### Which of the crystals that contain chlorine reaches the wanted linear thermal expansion coefficient at 300 K

Which of 12 crystals that contain chlorine has a linear thermal expansion coefficient at 300 K of 21.29 ×10⁻⁶/K, within 1.00 ×10⁻⁶/K? The candidates were calculated one at a time with PBEsol in Quantum ESPRESSO to answer this. Previous calculations supply the shear modulus for all candidates, listed in the table that follows.

| candidate | structure | shear modulus (GPa) |
|---|---|---|
| Ca2PCl | R-3m | 24 |
| AlCl3 | R-3c | 34 |
| Cu4I3Cl | P-43m | 15 |
| Li3AgCl4 | Pm-3m | 17 |
| KNa3Cl4 | Pm-3m | 13 |
| Cs2RbCl3 | P-3m1 | 11 |
| Rb4ICl3 | Pm-3m | 7 |
| CsCl | rock salt | 7 |
| CsCl | CsCl type | 11 |
| RbKCl2 | P4/mmm | 9 |
| K4HCl3 | Pm-3m | 10 |
| Cs3BrCl2 | P-3m1 | 10 |

Since earlier results for crystals that contain chlorine mostly pair a higher shear modulus with a smaller linear thermal expansion coefficient at 300 K, candidates were chosen with this in mind. The search begins with Li3AgCl4, which gives a linear thermal expansion coefficient at 300 K of 40.91 ×10⁻⁶/K. The value is too high, which points to a crystal with a higher shear modulus, and Ca2PCl, whose shear modulus is 24 GPa, yields 23.19 ×10⁻⁶/K. Since the result lies above the target, the next candidate has a higher shear modulus. It is AlCl3, at 34 GPa, and it gives 18.96 ×10⁻⁶/K. No untried candidate lies in the range where the search now points. The results so far, read together with the guiding rule, indicate a shear modulus between 24 GPa and 34 GPa for the wanted crystal, and every candidate not yet computed lies outside it. The search therefore concludes here, with Ca2PCl at 23.19 ×10⁻⁶/K as the closest result.